### Finding the pressure that gives WMoO6 (Cmmm) a chosen mean nearest-neighbour distance

At which pressure does the mean nearest-neighbour distance of WMoO6 (Cmmm) reach 1.882 Å, within 0.002 Å? This section answers the question with PBEsol calculations in Quantum ESPRESSO. Calculations are available at 0, 5, 10 and 15 GPa and at no other settings.

A first calculation at 0 GPa yields 1.897 Å.

To correct a value that is too high, we use the fact that pressure usually brings the atoms closer together. This leads to 10 GPa, and the run gives 1.871 Å.

If we draw a straight line through the last two results, it meets the target at roughly 5.8 GPa. We use the closest setting, 5 GPa, and obtain 1.883 Å.

Since this is close enough to 1.882 Å, the search is complete.